### WS2 (P6_3/mmc): biaxial strain in the (0001) plane required for a target mean nearest-neighbour distance

Calculations with PBE+D3(BJ) in VASP 6.6.1 serve to find the biaxial strain in the (0001) plane at which the mean nearest-neighbour distance of WS2 (P6_3/mmc) equals 2.4065 Å within 0.0020 Å. Runs could be performed at -3, -1.5, 0, +1.5 and +3 % and at no other settings.

At -1.5 %, the first run yields 2.3982 Å. It is known that stretching a crystal usually moves its atoms apart. As the current value is too low, the next run uses 0 % and gives 2.4074 Å. With this value inside the tolerance, no further runs are needed. By interpolation between the runs, the setting for exactly 2.4065 Å is about -0.15 %.